We sought, among 9 crystals with the rock-salt structure, a crystal with a longitudinal speed of sound of 3.567 km/s, within 0.200 km/s. The longitudinal speed of sound was calculated for one candidate at a time with SevenNet-l3i5 in SevenNet 0.13.0.

The mean nearest-neighbour distance of each candidate, as known from earlier calculations, is listed in the table below.

| candidate | mean nearest-neighbour distance (Å) |
|---|---|
| ZrC | 2.3619 |
| SnSe | 3.0305 |
| ZnO | 2.1690 |
| CuO | 2.1185 |
| NbN | 2.2264 |
| ErS | 2.7330 |
| LaN | 2.6536 |
| VC | 2.0807 |
| MgS | 2.6141 |

For crystals with the rock-salt structure, earlier calculations indicate that the longitudinal speed of sound is mostly lower where the mean nearest-neighbour distance is larger. This relation informed the order in which candidates were examined.

We began with ZnO, obtaining a longitudinal speed of sound of 6.165 km/s. As the result exceeds the target, we turned to LaN, whose mean nearest-neighbour distance is larger (2.6536 Å). The calculated value is 5.264 km/s. The value lies above the target. The next candidate, SnSe, has a larger mean nearest-neighbour distance of 3.0305 Å and yields 3.600 km/s. This is the crystal sought, identified after three runs.